The search covers 13 crystals that contain scandium. Sought: a volume per atom of 24.2 Å³ within 0.8 Å³, calculated with PBE in VASP, one candidate per run.

Candidates with their known mean atomic mass:

| candidate | structure | mean atomic mass (u) |
|---|---|---|
| CaSc2N2 | P4/mbm | 31.60 |
| ScAl | rock salt | 35.97 |
| ScSi2O3 | P4mm | 24.85 |
| MgSc2C2 | Immm | 27.65 |
| ScS | zinc blende | 38.51 |
| LiSc2 | R-3m | 32.28 |
| ScAgTe2 | R-3m | 102.01 |
| CaSc | rock salt | 42.52 |
| Na2Sc | cubic Laves | 30.31 |
| ScBiTe3 | cubic perovskite | 127.35 |
| Sr3Sc | I4/mmm | 76.95 |
| ScSbS3 | P4mm | 52.58 |
| ScInS3 | R32 | 51.19 |

Among crystals that contain scandium, those with a higher mean atomic mass have mostly had a larger volume per atom in earlier results. The choice follows this trend.

The first candidate, LiSc2, gives 22.8 Å³. A higher mean atomic mass should raise the result. Candidate ScAl (35.97 u) gives 22.7 Å³. Against the rule of thumb, ScAl lands further from the target. The mean atomic mass alone does not decide the result. Since the value is below the target, CaSc follows, with its higher mean atomic mass of 42.52 u. It gives 34.0 Å³. Straight-line estimate: mean atomic mass 36.84 u. Next: ScS, at 38.51 u. Result 23.9 Å³. The target was 24.2 Å³, and this crystal meets it. Search stopped after four runs.